This section determines the biaxial strain in the (001) plane that brings the minimum direct gap of ZrHfGe2O8 (I-4) to 3.902 eV, to within 0.020 eV, using PBE as implemented in VASP 6.6.1. Calculations are available only at the settings -0.8, 0, +0.8 and +1.6 %.

The initial run is made at 0 % and gives 4.031 eV. This is too high. A single run does not show which way the setting should move, so a second run is made at +0.8 %. It gives 3.890 eV. Since this value is within the tolerance of the target value, no further runs are needed. An interpolation between the calculated points places the exact value of 3.902 eV at roughly +0.732 %.